We search for the biaxial strain in the (001) plane that brings the in-plane stress of NbInS2O2 (P2_1) to 2.5 GPa ± 0.3 GPa. All runs use PBEsol in VASP 6.6.1. Only the settings -1.6, -0.8, +0.8 and +1.6 % can be used.

We start at -1.6 %. The result is -2.6 GPa. The value so far is too low. Since more stretching needs more tensile stress, the next setting is -0.8 %. It gives -1.3 GPa. Drawing a straight line through the last two results gives about +1.54 %. At +1.6 %, the nearest setting, the result is 2.5 GPa. This is within the tolerance, so the search ends.